Calculations with PET-OMat-S, performed in UPET 0.3.1, are used to locate the biaxial strain in the (010) plane at which Fe2WMoO8 (P2) has an in-plane stress of -1.656 GPa, within 0.300 GPa. Within this study, a crystal can be computed at -1.6, -0.8, +0.8 and +1.6 % only.

At +0.8 %, the starting point, the calculation returns 1.628 GPa. It is well established that more stretching needs more tensile stress. As the current result was too high, the setting -0.8 % was the sensible next choice, and it returned -1.655 GPa. This meets the target within the tolerance, and two runs were needed in all.